The aim is to find the strain along [100] under uniaxial stress at which SiGeO4 (Cmmm) has a density of 5.239 g/cm³, to within 0.009 g/cm³. Calculations were performed with PBE using VASP. Calculations are available only at the following settings: -2.4, -1.2, 0, +1.2 and +2.4 %.

A first calculation at 0 % gives 5.141 g/cm³. As stretching a crystal usually lowers its density, and the value obtained so far was too low, the search continued with -2.4 %. The result was 5.234 g/cm³. The result is close enough to 5.239 g/cm³, so no further runs are needed. The search took two runs.